Problem: which of 9 crystals of space group Cmce that contain tin has a net spin moment per atom of 1.33 μB within 0.10 μB? The net spin moment per atom is calculated one candidate at a time with PBE+U in VASP 6.6.1.

Earlier calculations give the following values of volume per atom for the candidates.

| candidate | volume per atom (Å³) |
|---|---|
| Sr2VSn2O6 | 16.2 |
| NiSn2F6 | 15.5 |
| Li2Mn2SnO6 | 11.7 |
| Eu2Pd5Sn4 | 23.5 |
| Eu2Ge4Sn3 | 25.9 |
| NiSnBO4 | 11.5 |
| Eu3GaSn2Sb | 34.0 |
| Li2Ni2SnO6 | 10.8 |
| Gd5Ge2Sn2 | 27.5 |

The choice is guided by earlier results for crystals of space group Cmce that contain tin, in which a larger volume per atom was mostly accompanied by a larger net spin moment per atom. The first candidate is Eu3GaSn2Sb, with a net spin moment per atom of 3.12 μB. The result exceeds the target. The next candidate has a smaller volume per atom: Eu2Pd5Sn4 (23.5 Å³), giving 1.30 μB. With this result the crystal matches the target of 1.33 μB within the tolerance, and the search stops.